Using PBEsol in VASP, I looked for the pressure that brings the minimum direct gap of Si2GeN4 (Pm) to 3.88 eV, to within 0.01 eV. Keep in mind that we can run it at 0, 1.5, 3, 4.5 and 6 GPa, and at no other setting.

At 0 GPa, the first calculation gave 3.78 eV.

The first run was at one end of the available settings, and its result came out too low. That leaves only the settings on one side, so the next run used 1.5 GPa, which gives 3.84 eV.

The linear estimate from the two latest runs is about 2.5 GPa. At 3 GPa, the nearest setting available, the result was 3.90 eV.

1.5 GPa and 3 GPa are neighbouring settings, and the target of 3.88 eV lies between their results, but neither comes within the tolerance. The closer of the two is 3 GPa, at 3.90 eV. A straight line between the two results would reach 3.88 eV at about 2.5 GPa.